### Searching films with (010) faces for a target ionisation energy

Goal of this workflow: among 9 films with (010) faces, find one whose ionisation energy is within 0.1 eV of 4.7 eV. The candidates are calculated one at a time in VASP at the rev-vdW-DF2 level. The geometries going into these calculations come from a prior relaxation with PBEsol. The table below lists the band gap of each candidate, taken from earlier calculations.

```json
[
  {"candidate": "CdAs(010)", "crystal structure": "Pbca", "film": "7.8 Å", "band gap (eV)": 0.6},
  {"candidate": "Ge4Sn2Te3Se3(010)", "crystal structure": "Cm", "film": "18.8 Å", "band gap (eV)": 0.3},
  {"candidate": "ScInN2(010)", "crystal structure": "Pmmn", "film": "4.6 Å", "band gap (eV)": 1.2},
  {"candidate": "Al4AsP3(010)", "crystal structure": "Cm", "film": "7.8 Å", "band gap (eV)": 1.3},
  {"candidate": "HfTiO4(010)", "crystal structure": "P2_12_12", "film": "5.1 Å", "band gap (eV)": 2.9},
  {"candidate": "Si2GeN4(010)", "crystal structure": "P2_1/m", "film": "7.4 Å", "band gap (eV)": 1.0},
  {"candidate": "Y2ScGaN4(010)", "crystal structure": "Cm", "film": "8.1 Å", "band gap (eV)": 0.6},
  {"candidate": "Ba2LaSbO6(010)", "crystal structure": "C2/m", "film": "12.1 Å", "band gap (eV)": 1.8},
  {"candidate": "Ge3TeSeS(010)", "crystal structure": "Cm", "film": "7.9 Å", "band gap (eV)": 0.7}
]
```

Earlier results for films with (010) faces show that those with a larger band gap mostly have a higher ionisation energy. This guides which candidate to try next.

The first candidate is HfTiO4(010), and its ionisation energy comes out at 7.0 eV. We need to come down, so we try Si2GeN4(010), whose band gap of 1.0 eV is smaller. The calculation gives 6.0 eV. Too high, so we pick a candidate with a smaller band gap. Ge4Sn2Te3Se3(010) has 0.3 eV and gives 4.6 eV. This is the crystal we were looking for, and the search ends here.